For BaTe (rock salt), the share of Ba replaced by Pb is sought at which the band gap equals 0.69 eV within a tolerance of 0.04 eV. The calculations are done with PBE in PySCF. Prior to the calculations, each crystal structure had been relaxed with PBEsol. Calculations can be carried out only at the following settings: 0, 25, 50, 75 and 100 %.

The initial calculation at 50 % yields 0.85 eV.

As the value exceeds the target and one point gives no direction, a second calculation is carried out at 75 %. It yields 0.71 eV. With 0.71 eV at 75 %, the target of 0.69 eV is met. In total, two runs were needed.